**Finding the biaxial strain in the (0001) plane that gives ZrN (NiAs type) a target density**

The task was to determine at which biaxial strain in the (0001) plane ZrN (NiAs type) has a density of 7.740 g/cm³ to within 0.030 g/cm³. I answered it with PBEsol runs in VASP. Calculations can be carried out at -3, -1.5, 0, +1.5 and +3 % and at no other setting.

Starting point: 0 %, result 7.404 g/cm³.

So far the result is too low. It is known that stretching a crystal usually lowers its density. On that basis I continued with -3 %, which gave 7.737 g/cm³. The result lies within the tolerance of the target, so no further runs are needed.